**Screening of crystals of four elements for a given density of states near the Fermi level**

Which of 9 crystals of four elements has a density of states near the Fermi level of 0.293 states/eV per atom, within 0.010 states/eV per atom? Density of states near the Fermi level is calculated for one candidate at a time with RPBE in PySCF. Before the property calculations, each structure was relaxed with PBEsol. Known values of mean atomic mass for all candidates:

| candidate | structure | mean atomic mass (u) |
|---|---|---|
| AlIn4Sb4P | P4mm | 100.43 |
| PdPtSiGe | P2_1/m | 100.55 |
| GaInAsN | P3m1 | 68.37 |
| AlGaAsN | P3m1 | 46.41 |
| GaBSbAs | P3m1 | 69.30 |
| AlGaSbN | Pmm2 | 58.12 |
| In2WMoAs2 | C2/m | 109.88 |
| Ga2CuSiN4 | P-6m2 | 35.89 |
| HfNbSn2O6 | P4/mmm | 60.48 |

For crystals of four elements, earlier results indicate that the density of states near the Fermi level is mostly higher where the mean atomic mass is higher. Candidates are selected accordingly.

Candidate 1: Ga2CuSiN4, result 0.174 states/eV per atom. Too low. Next candidate with a higher mean atomic mass: HfNbSn2O6 (60.48 u), result 0.346 states/eV per atom. A straight line through the last two results puts the target at a mean atomic mass of about 52.90 u. Of the candidates left, AlGaSbN comes nearest, at 58.12 u, and it gives 0.296 states/eV per atom. This is the crystal being searched for, and the search ends.